W3MoS8 (Pmm2): adjusting the biaxial strain in the (010) plane to obtain a set minimum direct gap

The aim of this part was to find the biaxial strain in the (010) plane at which the minimum direct gap of W3MoS8 (Pmm2) reached 1.34 eV, within 0.01 eV. To answer this, calculations were run with PBE+D3(BJ) in VASP. Runs were possible only at the settings -3.6, -2.4, -1.2 and 0 %, so the calculations were limited to these values.

I started at 0 %, which gave 1.43 eV. Since the first run had been at the end of the available settings and its value was too high, the remaining candidates all lay on one side. Running -2.4 % next gave 1.25 eV. A straight line through the last two runs reached the target at about -1.2 %. The nearest available setting was -1.2 %, which gave 1.34 eV. The result was within the tolerance, and the search ended here after three runs.